Which of these 14 crystals of space group R-3 reaches a band gap of 5.95 eV, within 0.20 eV? We find out by running PBE0@PBE in GPAW on one candidate after another. For the structures, we relied on a prior relaxation with PBEsol. The mean atomic mass is already known for every candidate, as listed below.

```
candidate  mean atomic mass (u)
GaInO3                     46.5
Na2MoSnO6                  35.7
NaBiO3                     56.0
MgSiSe3                    57.9
Ba2TaBiO6                  76.1
MgSiO3                     20.1
SrSnO3                     50.9
RbSbF6                     40.2
Ca3WO6                     40.0
LiAsF6                     24.5
LiBiCl6                    53.6
MgSiS3                     29.7
SrSnB2O6                   32.4
CdSnF6                     43.1
```

The choice is guided by earlier results for crystals of space group R-3, in which those with a higher mean atomic mass mostly have a smaller band gap.

1. First up is MgSiO3, with a band gap of 8.62 eV.
2. Too high, so we move to a higher mean atomic mass and try Ca3WO6 (40.0 u), which gives 5.94 eV.

That is within the tolerance, so the search is over.